## Which strain along [010] under uniaxial stress puts the volume per atom of MgZnO2 (Ima2) where we want it

To find the strain along [010] under uniaxial stress that brings the volume per atom of MgZnO2 (Ima2) to 12.341 Å³ (within 0.004 Å³), I ran a series of MACE-MPA-0 calculations with MACE. You can't pick an arbitrary value here. Runs are possible only at 0, +0.75, +1.5 and +2.25 %.

I started at +2.25 %, which gives 12.370 Å³. At this point the result is too high. The physics helps here: stretching a crystal usually gives it more volume. So +0.75 % is the sensible next step, and it returns 12.314 Å³. A linear estimate from the last two runs says about +1.47 %. So the next run is at +1.5 %, the nearest available, giving 12.344 Å³. That is within the tolerance, so the search stops here.